### Solution: choosing the isotropic strain that gives LaAlO3 (R-3c) its wanted volume per atom

Problem: at which isotropic strain does the volume per atom of LaAlO3 (R-3c) reach 11.20 Å³, within 0.08 Å³? Calculations with PBEsol in the unnamed plane-wave code answer this. Runs can be done only at -3.97, 0, +0.34 and +1.09 %.

At 0 %, the first run gives 10.79 Å³. Here the value is too low. It is known that a stretched lattice has more volume per atom, so +0.34 % is chosen next. The run gives 10.90 Å³.

Drawing a straight line through the last two results puts the target at about +1.27 %, so +1.09 % is run next and gives 11.15 Å³. The search therefore ends here, after three runs, with a result close enough to 11.20 Å³.